## Adjusting biaxial strain in the (001) plane to reach a target maximum atomic spin moment in MnFe5Ni6 (P4/mmm)

Goal: find the biaxial strain in the (001) plane at which the maximum atomic spin moment of MnFe5Ni6 (P4/mmm) equals 2.462 μB to within 0.005 μB. Method: PBEsol calculations in VASP 6.6.1. Runs can be done at -3, -2, -1 and 0 %, and at no other setting.

Starting at -3 %, the calculation gives 2.413 μB. The result of the first run, made at the edge of the range of settings, was below the target. This leaves settings on one side only. Of these, -2 % is run next, with the result 2.459 μB. This is within the tolerance, so the search ends.